**Screening of crystals of space group P3m1 for a target value of density**

For 13 crystals of space group P3m1, the task is to find one whose density equals 6.811 g/cm³ within 0.200 g/cm³, by calculating the density of single candidates in the unnamed plane-wave code with PBEsol. The candidates and their previously known mean atomic masses are as follows.

| candidate | mean atomic mass (u) |
|---|---|
| NbMoN | 68 |
| Al6PN5 | 22 |
| Hf2SiPbO8 | 60 |
| Ga4AsP3 | 56 |
| TiAlCN | 25 |
| NiAuSnSb | 124 |
| AgAuI2 | 140 |
| GePb3C2 | 120 |
| Zr2VCN2 | 46 |
| GaAgTe2 | 108 |
| AlGa3AsN3 | 44 |
| TiAl2Cu | 41 |
| Si2GeSnO8 | 31 |

The choice of candidates is guided by earlier results for crystals of space group P3m1, in which a higher mean atomic mass mostly goes with a higher density.

Hf2SiPbO8 was calculated first and yielded 3.698 g/cm³.

To bring the value up, the next pick had a higher mean atomic mass. It was GaAgTe2, whose mean atomic mass was 108 u, and the result was 6.813 g/cm³.

This crystal reproduces 6.811 g/cm³ within the tolerance and is therefore the one that was looked for.